# Solution sheet: maximum zone-centre phonon frequency without LO shift of crystals that contain mercury

Task: among 9 crystals that contain mercury, find one with a maximum zone-centre phonon frequency without LO shift of 1165.6 cm⁻¹, within 10.0 cm⁻¹. Each candidate is calculated in turn with SevenNet-l3i5+D3(BJ) in SevenNet 0.13.0.

The table below gives the known mean atomic mass of each candidate.

```
candidate,mean atomic mass (u)
HgBr2 (Cmc2_1),120
BaHgAsF (P4/nmm),108
ZnHgSe2 (P6_3mc),106
Cd7HgSe2S6 (Cm),84
Zn2CdHgS4 (P3m1),72
ZnHg5S6 (Pm),105
Zn3CdHg2O6 (Cm),67
ZnHgTeSe (R3m),118
Ba2HgB2O6 (R-3m),54
```

The rule for crystals that contain mercury is simple. A higher mean atomic mass mostly comes with a lower maximum zone-centre phonon frequency without LO shift. So mean atomic mass guides the search. We begin with Zn2CdHgS4 and get 329.0 cm⁻¹. Too low. Next is Ba2HgB2O6, whose mean atomic mass is lower (54 u). The result is 1160.1 cm⁻¹. This is the crystal we were looking for.